### The biaxial strain in the (11-20) plane that gives LiO (P6_3/mmc) a chosen volume per atom

The task is to find a biaxial strain in the (11-20) plane for LiO (P6_3/mmc). At that biaxial strain in the (11-20) plane, the volume per atom should be 7.83 Å³, within 0.02 Å³. Calculations with r2SCAN in the unnamed plane-wave code answer this. The settings at which a calculation may be performed are restricted to -1, 0, +1 and +2 %.

The first result is 7.96 Å³. It comes from the run at 0 %.

So far the result was too high. It is known that stretching a crystal usually gives it more volume. That pointed to −1 % as the next setting. The run gave 7.84 Å³.

The target is 7.83 Å³, and this is within the tolerance. We stop here.